The aim is the biaxial strain in the (001) plane at which Hf2Ge (I4/mcm) has a mean nearest-neighbour distance of 2.807 Å, within 0.002 Å. Runs with PBE in CP2K 2026.2 are used to find it. The available settings are limited to -2.4, -1.2, 0, +1.2 and +2.4 %.

The first run, at 0 %, gives 2.785 Å. So far the value was too low. The next setting, +2.4 %, lies on the side indicated by the fact that stretching a crystal usually moves its atoms apart. Its result was 2.807 Å. The target of 2.807 Å is met within the tolerance, and the search is complete.